Which of the films with (10-10) faces has the wanted ionisation energy

Which of 14 films with (10-10) faces has an ionisation energy of 5.8 eV, within 0.1 eV? Candidates are calculated one at a time with r2SCAN in VASP. For the structures, a prior PBEsol relaxation was used.

From earlier runs, the band gap of each candidate is as follows.

```
candidate          crystal structure                     film  band gap (eV)
Mg2Zn3SnO6(10-10)                  –  10 Å, Sn at the surface            1.3
ZnS(10-10)                         –   10 Å, S at the surface            2.9
InP(10-10)                  wurtzite                    3.6 Å            2.1
SiGe5C6(10-10)                  P31m                   14.3 Å            0.4
Li6SbAs(10-10)                  R-3m                    6.5 Å            0.8
SiGe(10-10)                 wurtzite         16.9 Å, H-capped            0.9
ZnO(10-10)                  wurtzite                   11.2 Å            1.3
MgO(10-10)                  wurtzite                    5.7 Å            3.5
SnC(10-10)                    P6_3mc         12.3 Å, H-capped            1.8
HgTe(10-10)                 wurtzite                   16.0 Å            0.4
KSnAs(10-10)                       –   7 Å, As at the surface            0.5
Ga3As2P(10-10)                P6_3mc                   10.2 Å            1.3
MgTe(10-10)                 wurtzite                   15.8 Å            3.1
BeO(10-10)                  wurtzite                   18.7 Å            6.5
```

Guiding the choice: in earlier results for films with (10-10) faces, those with a larger band gap mostly had a higher ionisation energy. First candidate: SnC(10-10), with an ionisation energy of 4.6 eV. Since this falls short, a candidate with a larger band gap is chosen: MgO(10-10) (3.5 eV), which returns 5.8 eV. Found it. This crystal meets the tolerance after two runs.